**HgTe (zinc blende): setting the electron affinity by thickness of a film with (100) faces**

Sought here is the thickness of a film with (100) faces that gives HgTe (zinc blende) an electron affinity of 4.5 eV within 0.1 eV. The values come from PBEsol in Quantum ESPRESSO. Sampling is restricted to 4.6, 6.9, 9.2 and 11.5 Å, with nothing in between.

Starting at 9.2 Å yields 4.3 eV.

One point cannot show which way raises the value, so a second run is made at 11.5 Å: 4.5 eV.

The target of 4.5 eV is met within the tolerance, and the search is complete after two runs.